# Searching among crystals of space group I4/mmm for a target formation energy

The aim here is to identify, among 10 crystals of space group I4/mmm, a crystal whose formation energy equals -0.54 eV/atom within 0.08 eV/atom. Candidates are calculated one after another with LDA in VASP.

Earlier calculations provide the mean nearest-neighbour distance for every candidate, as given in the following table.

| candidate | mean nearest-neighbour distance (Å) |
|---|---|
| Al3Os2 | 2.549 |
| KLi2BN2 | 1.826 |
| Sc3Al2N5 | 2.098 |
| CuPt3 | 2.703 |
| TaGe3 | 2.711 |
| Sc3In2N5 | 2.219 |
| Sc3Ga2N5 | 2.147 |
| ZrTi4N5 | 2.068 |
| Pd3Pt | 2.724 |
| In4Au3 | 2.938 |

In earlier results for crystals of space group I4/mmm, the mean nearest-neighbour distance and the formation energy mostly rise together, those with a larger mean nearest-neighbour distance having a higher formation energy. This serves as a guide to the choice.

The first calculation, for Pd3Pt, gives a formation energy of -0.02 eV/atom. Since the value exceeds the target, the next candidate should have a smaller mean nearest-neighbour distance. The choice falls on Al3Os2 (2.549 Å), which gives -0.50 eV/atom. This identifies the crystal sought, and the search concludes after two runs.